Control of the band gap of SnSiO4 (F222) by biaxial strain in the (001) plane

At which biaxial strain in the (001) plane does the band gap of SnSiO4 (F222) reach 4.156 eV, within 0.008 eV? We answer this with HSE06@PBE calculations in GPAW. Before these calculations, each structure was relaxed with PBE. Calculations are available only at -3, -2, -1 and 0 %.

At 0 %, the result is 4.247 eV. An end setting was tried first, and its result exceeded the target. Settings on one side are left, so −1 % is run next, yielding 4.207 eV.

The linear estimate is about −2.3 %. Its nearest available setting, −2 %, returns 4.156 eV. This meets the target of 4.156 eV within tolerance, ending the search after three runs.